## A crystal with a set shear modulus, sought among crystals that contain hafnium

Sought: which of 13 crystals that contain hafnium has a shear modulus of 32.6 GPa, within 3.0 GPa. The shear modulus is calculated with SevenNet-0+D3(BJ) in SevenNet 0.13.0, one candidate at a time. Earlier calculations give the following values of mean nearest-neighbour distance for the candidates.

```
candidate   structure  mean nearest-neighbour distance (Å)
HfSnCl8            P2                               2.3952
MgHf2ZnO6          R3                               2.0357
ZrHfSe4          P2/m                               2.6733
HfSiN2O            Cc                               1.7246
HfGeO4           Cmmm                               1.9401
ZrHfS4          I-4m2                               2.5216
Zr2HfSiO8        Immm                               1.9230
Hf2GeSnO8        Cmm2                               1.9892
ZrHf3Se8        P-42m                               2.6891
Ba2Hf2S3O3       Fmmm                               2.4188
SrHfTaNbO8         Cm                               1.9782
Hf3TiS8          P2/m                               2.4885
SrCaHf2O6      P4/mmm                               2.2147
```

Among crystals that contain hafnium, a larger mean nearest-neighbour distance has mostly gone with a lower shear modulus in earlier results. The choice is guided by this.

1. HfSiN2O is calculated first. Its shear modulus comes out as 45.7 GPa.
2. Since the last value exceeds the target, a candidate with a larger mean nearest-neighbour distance is chosen. HfGeO4 (1.9401 Å) gives 107.6 GPa.
3. Against the rule of thumb, HfGeO4 moved the result away from the target. Clearly the mean nearest-neighbour distance is not the only factor, and the search goes on. To bring the result down, ZrHfSe4 is calculated next, with a larger mean nearest-neighbour distance of 2.6733 Å. It gives 19.1 GPa.
4. The last two results, joined by a straight line, point to a mean nearest-neighbour distance of about 2.5615 Å. Nearest among those left is ZrHfS4 (2.5216 Å), which gives 31.4 GPa.

The target of 32.6 GPa is met by this crystal. The search is complete after four runs.